I wanted to find the biaxial strain in the (0001) plane at which TaNbC2 (R-3m) has a density of 10.575 g/cm³ (tolerance 0.040 g/cm³), so I ran the unnamed code with PBE at several settings. Of all the settings, only -3, -1.5, 0, +1.5 and +3 % are open to me for runs.

At 0 %, the first result was 10.995 g/cm³.

The value so far was too high. Since stretching a crystal usually lowers its density, I knew which side to go to, and the next run at +3 % gave 10.584 g/cm³. This is close enough to 10.575 g/cm³, and the search ended with that run.